We ask at which biaxial strain in the (0001) plane the mean nearest-neighbour distance of InNi2Ag (P-6m2) reaches 2.6385 Å, within 0.0030 Å, and answer with MACE-MPA-0 calculations in MACE. Runs are available at -1.5, 0, +1.5 and +3 % and at no other setting.

At 0 %, the first calculation yields 2.6042 Å. It is known that stretching a crystal usually moves its atoms apart. As the present result is too low, the search continues with +3 % and finds 2.6387 Å. This falls inside the tolerance, and no further run is needed.